Locating a crystal with a specified bulk modulus among crystals that contain nitrogen

The aim is to find, among 8 crystals that contain nitrogen, one with a bulk modulus of 129.0 GPa within 5.0 GPa. Candidates are calculated one by one using PET-OMat-S in UPET 0.3.1. Each candidate's volume per atom has already been calculated. The values are summarised in the table below.

```
candidate,structure,volume per atom (Å³)
YScN2,Imma,13.2
CrWPN,P3m1,11.4
Al4P3N,P-43m,17.7
Lu2Sc6CN,Fm-3m,20.3
GaIn2As2N,Imm2,22.4
HfNbN,P4/nmm,14.2
Mg2SiGeN4,Pc,11.5
Ga3AsPN,P2_1,18.0
```

The search draws on a trend seen in earlier results for crystals that contain nitrogen, where a larger volume per atom mostly comes with a lower bulk modulus.

The search starts with GaIn2As2N. Its bulk modulus comes out at 65.3 GPa.

Since the value is too low, Ga3AsPN is tried next because of its smaller volume per atom of 18.0 Å³. Its result is 88.2 GPa.

The last result is short of the target, so the search moves to HfNbN, which has a smaller volume per atom (14.2 Å³). It returns 209.6 GPa.

The last two results, joined by a straight line, indicate a volume per atom of around 16.7 Å³. The closest candidate still available is Al4P3N (17.7 Å³). Its result is 98.9 GPa.

After four runs, the workflow stops without finding a suitable crystal. The rule that guided the search, taken together with the values obtained, places the required volume per atom between 14.2 Å³ and 17.7 Å³. No untried candidate lies within that interval. The nearest value came from Al4P3N, with 98.9 GPa.